**Search over biaxial strain in the (001) plane for a wanted volume per atom of GaCuS2 (I-42d)**

Calculations with PET-MAD-S 1.6 in UPET 0.3.1 determine the biaxial strain in the (001) plane that brings the volume per atom of GaCuS2 (I-42d) to 18.55 Å³ within 0.02 Å³. Runs are possible only at -1.5, -0.75, 0, +0.75 and +1.5 %.

At 0 % the value is 18.64 Å³. The value so far is too high. Since stretching a crystal usually gives it more volume, the next setting is -1.5 %, which gives 18.43 Å³. A straight line through the last two results points to about -0.64 %. The nearest setting, -0.75 %, gives 18.54 Å³. That matches 18.55 Å³ within tolerance, and the search stops here, after three runs.